At which biaxial strain in the (0001) plane does the mean nearest-neighbour distance of Zr3HfSe8 (P-3m1) come to 2.6830 Å, within 0.0006 Å? Calculations with PBE+D3(BJ), carried out in the unnamed code, are used to answer this. Calculations can be carried out only at the following settings: 0, +0.5, +1 and +1.5 %.

A first run is made at 0 %. It gives 2.6754 Å.

With the value too low, the choice of the next setting follows from physics: stretching a crystal usually moves its atoms apart. The run at +0.5 % gives 2.6790 Å.

A linear estimate from the last two results places the target at about +1.06 %. The closest setting available, +1 %, gives 2.6827 Å.

This lies within the tolerance of the target value, and no further runs are needed.